## Tuning the lattice parameter a of BaPb (Cmcm) by share of Ba replaced by Sr

My aim in this section is to find the share of Ba replaced by Sr at which BaPb (Cmcm) attains a lattice parameter a of 5.2189 Å, to within 0.0100 Å. The calculations were done with PBE, using CP2K. The available data are limited to the settings 0, 25, 50, 75 and 100 %.

The run at 25 %, with which I began, gives 5.3516 Å.

As the value is too high and its dependence on the setting is not yet known, I made a second run at 75 %. It gives 5.2219 Å.

This lies within the tolerance of the target, so I end the search here, after two runs.